At which biaxial strain in the (001) plane does the Fermi velocity of TaNbW2 (P2/m) reach 6.01 ×10⁵ m/s, within 0.02 ×10⁵ m/s? Calculations with PBE in CP2K 2026.2 answer this question. Geometries come from an earlier relaxation with PBEsol. Calculations can only be run at -2, -1, 0, +1 and +2 %.

With the first setting, 0 %, the value is 5.91 ×10⁵ m/s. This is below the target, and one run does not show which way to go, so a second run is made at +1 %. It gives 5.90 ×10⁵ m/s. Since the last step moved away from the target, the search turns to −1 % on the other side, which gives 6.02 ×10⁵ m/s. That is close enough to 6.01 ×10⁵ m/s, so the search stops after three runs. For exactly 6.01 ×10⁵ m/s, interpolation between the runs suggests a setting of about −0.91 %.

Below, the runs appear in the sequence in which they were carried out.

| strain (%) | mean Fermi velocity (×10⁵ m/s) |
|---|---|
| 0 | 5.91 |
| 1 | 5.90 |
| −1 | 6.02 |